**Finding the biaxial strain in the (001) plane that sets the volume per atom of TiCoSb (half-Heusler)**

At which biaxial strain in the (001) plane does the volume per atom of TiCoSb (half-Heusler) reach 16.222 Å³, within 0.030 Å³? Calculations with PBEsol in VASP answer this. Runs are possible only at -0.75, 0, +0.75 and +1.5 %.

We begin at 0 % and get 16.406 Å³.

The current value is too high. Physics tells us that stretching a crystal usually gives it more volume. This points to -0.75 %, which gives 16.241 Å³. This meets the target 16.222 Å³. No further runs are needed.